For Si3N4 (P31c), which biaxial strain in the (0001) plane gives an effective hole mass of 1.332 mₑ within 0.007 mₑ? Calculations with vdW-DF-cx in SIESTA answer this. Structures were not relaxed in these runs. They had been relaxed earlier with LDA. We can run at 0, +0.8, +1.6 and +2.4 % and at no other setting.

Run 1 at 0 % gives 1.348 mₑ.

The first run used a setting at the end of the range. Its result was too high. Only settings on one side remain. The next run uses +1.6 %. It gives 1.281 mₑ.

The target lies between the results at 0 % and +1.6 %. Next is +0.8 %, between them. It gives 1.311 mₑ.

The target 1.332 mₑ sits between the results for 0 % and +0.8 %. These settings are neighbours, and no setting lies between them. Neither result is within the tolerance. Best result: 1.348 mₑ, from 0 %. Estimated crossing point on a straight line: about +0.35 %.

For reference, each run is listed below in sequence.

```
strain (%)  hole mass (mₑ)
0                    1.348
1.6                  1.281
0.8                  1.311
```